Screening crystals of space group P-62m by effective electron mass

This search looks for an effective electron mass of 0.575 mₑ, within 0.010 mₑ, among 8 crystals of space group P-62m. Each candidate is calculated in turn with PBEsol in VASP. Earlier calculations give the band gap of each candidate, as listed below.

| candidate | band gap (eV) |
|---|---|
| CsKS2 | 1.54 |
| Mg4AsBr5 | 1.72 |
| Mg4AsI5 | 1.06 |
| CaLiP | 1.28 |
| Mg4AsCl5 | 2.47 |
| Mg6SeS5 | 3.15 |
| Rb3Ta3B2O12 | 2.63 |
| BaCl2 | 4.39 |

Earlier results for crystals of space group P-62m show that a larger band gap mostly goes with a larger effective electron mass. This trend guides the choice of candidates.

Our first candidate, CaLiP, yields 0.349 mₑ.

The result is too low. We therefore pick a crystal with a larger band gap: Mg6SeS5, at 3.15 eV. It gives 0.408 mₑ.

This falls short of the target. The next candidate has a larger band gap. We choose BaCl2, with 4.39 eV, which yields 0.580 mₑ.

This lies within the tolerance, so this crystal is the one looked for.